## Screening crystals that contain indium for a target density of states near the Fermi level

Among 9 crystals that contain indium, one with a density of states near the Fermi level of 0.326 states/eV per atom (within 0.020 states/eV per atom) is sought. Candidates are calculated one after the other with rVV10 in Quantum ESPRESSO.

From earlier calculations, mean nearest-neighbour distance is available for every candidate and is given in the table below.

```
candidate	mean nearest-neighbour distance (Å)
InSe (rock salt)	2.98
InN (rock salt)	2.37
NaInO (P4/mmm)	2.31
InBSb2 (P3m1)	2.47
InP (rock salt)	2.79
InAuB2C2 (P-3m1)	2.01
LaIn (CsCl type)	3.44
InTe (rock salt)	3.16
In2AsP (P4/mmm)	2.84
```

Previous results on crystals that contain indium were used as a guide. For these, a larger mean nearest-neighbour distance has mostly been accompanied by a higher density of states near the Fermi level.

InP was calculated first and gives 0.576 states/eV per atom.

To bring the result down, NaInO was tried, having a smaller mean nearest-neighbour distance of 2.31 Å. It gives 0.228 states/eV per atom.

From a straight line through the two most recent results, a mean nearest-neighbour distance of about 2.45 Å is expected to meet the target. InBSb2, with 2.47 Å, is nearest among those left and yields 0.269 states/eV per atom.

No crystal meeting the criterion was identified in three runs. The required mean nearest-neighbour distance is estimated to lie between 2.47 Å and 2.79 Å, judging from the results obtained and the rule followed in the search. None of the candidates not yet computed has a value in that range. The best result was recorded for InBSb2: 0.269 states/eV per atom.